**Target substitution energy within a set of silver-doped crystals**

Which of 11 silver-doped crystals has a substitution energy of 4.613 eV, within 0.400 eV? To answer this, candidates are calculated one after another using r2SCAN in the unnamed plane-wave code.

The distance to the site's neighbours of each candidate is known from earlier calculations and is listed below.

| candidate | crystal structure | defect | mean distance to neighbours (Å) |
|---|---|---|---|
| ZnSe | wurtzite | Ag-doped, cell of 36 atoms | 2.5843 |
| Si2GeO6 | C2 | Ag-doped, cell of 36 atoms | 1.9932 |
| MnAl2O4 | spinel | Ag-doped, cell of 56 atoms | 2.1450 |
| LiCl | rock salt | Ag-doped, cell of 54 atoms | 2.6879 |
| CuSn | NiAs type | Ag-doped, cell of 32 atoms | 2.7543 |
| AlPt3 | P4/mbm | Ag-doped, cell of 32 atoms | 2.8411 |
| WO3 | P4/ncc | Ag-doped, cell of 32 atoms | 1.9876 |
| Ni2PtIrSi4 | Pm | Ag-doped, cell of 32 atoms | 2.6750 |
| InN | wurtzite | Ag-doped, cell of 36 atoms | 2.2353 |
| Pt3Ru2 | R-3m | Ag-doped, cell of 35 atoms | 2.8006 |
| MnAl2FeRh4 | P4/mmm | Ag-doped, cell of 32 atoms | 2.6530 |

Earlier results for silver-doped crystals show that those with a larger distance to the site's neighbours mostly have a lower substitution energy, and this guides the choice of candidates.

The first candidate is Ag-doped Ni2PtIrSi4, whose substitution energy comes out at 2.068 eV. The value falls short of the target, so the next candidate should have a smaller distance to the site's neighbours. Ag-doped ZnSe, at 2.5843 Å, gives 2.209 eV. With the value below the target, a candidate with a smaller distance to the site's neighbours is needed, and Ag-doped InN (2.2353 Å) gives 4.568 eV. That matches the target of 4.613 eV to within tolerance, so this crystal is the one sought, found after three runs.